The gap between filled and empty levels of 10 selenium-doped crystals that contain chlorine is computed candidate by candidate at the PBEsol level in the unnamed code until a value of 0.189 eV within 0.009 eV is obtained. The distance to the site's neighbours of each candidate, as known from earlier calculations, is listed in the following table.

| candidate | crystal structure | defect | mean distance to neighbours (Å) |
|---|---|---|---|
| Ac2BrClO2 | P4mm | Se-doped, cell of 24 atoms | 3.6119 |
| K2PtCl4 | P4/mmm | Se-doped, cell of 28 atoms | 2.3341 |
| Sr2CrClO4 | Pbcm | Se-doped, cell of 32 atoms | 3.4826 |
| Cs3Rb3IBr2Cl3 | Cmm2 | Se-doped, cell of 36 atoms | 3.8440 |
| LiCl | Immm | Se-doped, +1.5% biaxial strain in the (110) plane, cell of 54 atoms | 2.6297 |
| KCl | Immm | Se-doped, −1% biaxial strain in the (110) plane, cell of 32 atoms | 3.2129 |
| Rb3Cr2Cl9 | P6_3/mmc | Se-doped, cell of 28 atoms | 2.3817 |
| Cd2H2BrClO2 | P3m1 | Se-doped, cell of 32 atoms | 2.7759 |
| LiH3C3N3ClO3 | R3m | Se-doped, cell of 56 atoms | 2.1198 |
| K2BrClO6 | R3m | Se-doped, cell of 40 atoms | 1.6768 |

Candidates are selected on the basis that, for selenium-doped crystals that contain chlorine, earlier results mostly link a larger distance to the site's neighbours with a smaller gap between filled and empty levels.

The first candidate, Se-doped Sr2CrClO4, yields a gap between filled and empty levels of 0.000 eV. As the result is too low, Se-doped LiH3C3N3ClO3 is calculated next, its distance to the site's neighbours of 2.1198 Å being smaller. It yields 0.218 eV. Taking a straight line through the preceding two results, a distance to the site's neighbours near 2.3011 Å is predicted. Among the remaining crystals, Se-doped K2PtCl4 (2.3341 Å) is nearest and yields 0.185 eV. The target of 0.189 eV is thus met by this crystal, and no further candidates were examined.